# Looking through chlorine-doped crystals for the right substitution energy

Goal: find a crystal among 14 chlorine-doped crystals with a substitution energy of 5.809 eV ± 0.200 eV. Each candidate gets its own r2SCAN run in VASP 6.6.1. From earlier calculations, the distance to the site's neighbours of each candidate is already known:

| candidate | crystal structure | defect | mean distance to neighbours (Å) |
|---|---|---|---|
| LaCuSO | P4/nmm | Cl-doped, cell of 32 atoms | 3.22 |
| GeO2 | P4_2/mnm | Cl-doped, cell of 24 atoms | 2.28 |
| Zr3TiO8 | I-42m | Cl-doped, cell of 24 atoms | 2.59 |
| Pb4Se3S | P4/mmm | Cl-doped, cell of 32 atoms | 3.17 |
| GeSn3O8 | Immm | Cl-doped, cell of 24 atoms | 2.40 |
| Cd4TeSeS2 | Pmm2 | Cl-doped, cell of 32 atoms | 2.80 |
| LaTi2BiO6 | R32 | Cl-doped, cell of 30 atoms | 2.53 |
| ReO3 | ReO3 type | Cl-doped, cell of 32 atoms | 2.32 |
| Re3MoTe4S4 | R3m | Cl-doped, cell of 24 atoms | 2.41 |
| YScO3 | R32 | Cl-doped, cell of 30 atoms | 2.64 |
| C | diamond | Cl-doped, cell of 54 atoms | 1.89 |
| WMoN2 | P6_3/mmc | Cl-doped, cell of 32 atoms | 2.37 |
| Zn3Al2S6 | R3 | Cl-doped, cell of 33 atoms | 2.41 |
| CaCrF4 | I4/mcm | Cl-doped, cell of 24 atoms | 2.28 |

Past results on chlorine-doped crystals point one way. A larger distance to the site's neighbours usually comes with a lower substitution energy, and that helps decide what to try.

First candidate: Cl-doped Re3MoTe4S4. Its substitution energy comes out at 1.365 eV.

The result is below the target, so the next candidate should have a smaller distance to the site's neighbours. Cl-doped C has 1.89 Å and comes out at 15.580 eV.

The result is above the target, so the next candidate should have a larger distance to the site's neighbours. Cl-doped GeSn3O8 has 2.40 Å and comes out at 4.359 eV.

The last two results, joined by a straight line, point to a distance to the site's neighbours of about 2.33 Å. Among the candidates left, Cl-doped ReO3 is nearest, with 2.32 Å, and gives 2.593 eV.

Against the rule of thumb, Cl-doped ReO3 moved away from the target. Distance to the site's neighbours is a guide, not the whole story. As the value falls short of the target, the next candidate should have a smaller distance to the site's neighbours. This is Cl-doped GeO2, at 2.28 Å, which gives 5.757 eV.

This crystal fits the target of 5.809 eV. The search ends here.